Target: mean nearest-neighbour distance of In2Cu2Au (P3m1) equal to 2.5742 Å (tolerance 0.0030 Å). Varied: biaxial strain in the (10-10) plane. Method: PBEsol, the unnamed code. The permitted settings are -2, -1, 0, +1 and +2 %. No other values can be requested.

The search starts at 0 %, which gives 2.5884 Å. -2 % is chosen next. The value so far is too high, and stretching a crystal usually moves its atoms apart. The run with -2 % gives 2.5610 Å. From the last two points, a straight line predicts the target at about -1.0 %. Running at -1 %, the nearest available value, gives 2.5743 Å. That lies within the tolerance, so no further runs are made.